## Finding the pressure that gives ZrO2 (P4_2/nmc) a set lattice parameter c

At which pressure does the lattice parameter c of ZrO2 (P4_2/nmc) reach 4.937 Å, within 0.009 Å? LDA calculations in GPAW answer this. Only 0, 5, 10, 15 and 20 GPa are available as settings for the runs.

At 0 GPa, the first result is 5.107 Å. The current result is too high. Because pressure usually shortens the lattice parameters, the step goes to 10 GPa. It gives 5.008 Å. A linear estimate based on the last two runs gives about 17.2 GPa. The closest setting available is 15 GPa, with 4.968 Å. A straight line through the last two runs reaches the target near 18.9 GPa. The nearest available setting is 20 GPa, which gives 4.932 Å. The result is close enough to 4.937 Å, and the search ends here.